The goal is a density of states near the Fermi level of 1.125 states/eV per atom, within 0.040 states/eV per atom, found among 14 films that contain cobalt. The density of states near the Fermi level of each candidate is calculated in turn with PBE in VASP 6.6.1.

Here is the mean nearest-neighbour distance of each candidate, from earlier calculations.

\begin{tabular}{lrrr}
\hline
candidate & crystal structure & film & mean nearest-neighbour distance (Å) \\
\hline
Co3Ag(100) & I4/mmm & 7.4 Å & 2.461 \\
CoNiSi2(010) & Pmc2\_1 & 5.8 Å & 2.232 \\
MnCoPd2(110) & Pmmm & 4.4 Å & 2.550 \\
CoSi2(111) & fluorite & 12.4 Å & 2.300 \\
Co2NiSi6(10-10) & P-3m1 & 9.8 Å & 2.298 \\
CoPt(110) & P4/mmm & 9.5 Å & 2.607 \\
ZrHfCo4Si4(010) & C2/m & 7.5 Å & 2.338 \\
CoAuAs2(10-10) & P-3m1 & 13.3 Å & 2.439 \\
CoIrRu2(100) & I4/mmm & 7.4 Å & 2.521 \\
Co3Ir(110) & Cmc2\_1 & 13.1 Å & 2.486 \\
TiAlCoNi(110) & P4mm & 6.3 Å & 2.457 \\
CoNiGe2(010) & Pmc2\_1 & 17.9 Å & 2.336 \\
Co2NiB3(100) & – & 8 Å, Ni at the surface & 1.926 \\
Ti2Co(0001) & – & 14 Å, Co at the surface & 2.554 \\
\hline
\end{tabular}

In earlier results for films that contain cobalt, the density of states near the Fermi level was mostly higher where the mean nearest-neighbour distance was larger. This helps decide which candidate to try.

First up is CoPt(110), with a density of states near the Fermi level of 1.408 states/eV per atom.

The last result sits above the target. Next comes Co3Ag(100), with its smaller mean nearest-neighbour distance of 2.461 Å, and it gives 1.141 states/eV per atom.

This is the one. No further candidates are needed.